At what biaxial strain in the (001) plane does the density of Si5Ge2Sn3 (Cm) reach 4.196 g/cm³, within 0.007 g/cm³? Calculations with PET-OMat-S in UPET answer this. Runs are available only at 0, +1, +2 and +3 %.

The first calculation is done at +2 %. It gives 4.148 g/cm³.

So far the result is too low. Since stretching a crystal usually lowers its density, the search moves to +1 %. The value there is 4.195 g/cm³.

The result meets the target within the tolerance. No further runs are needed.